Which strain along [001] under uniaxial stress gives the target density for PbSe (rock salt)

I searched for the strain along [001] under uniaxial stress that gave PbSe (rock salt) a density of 8.019 g/cm³ within 0.010 g/cm³, calculating each setting with WC in SIESTA. Only the settings 0, +1.5, +3 and +4.5 % were available for runs, so I could not check anything in between.

At +4.5 %, the first result was 7.920 g/cm³.

Since stretching a crystal usually lowers its density and the current value was too low, the next run went to +3 %. That run gave 8.016 g/cm³. The result was within the tolerance, which ended the search after two runs.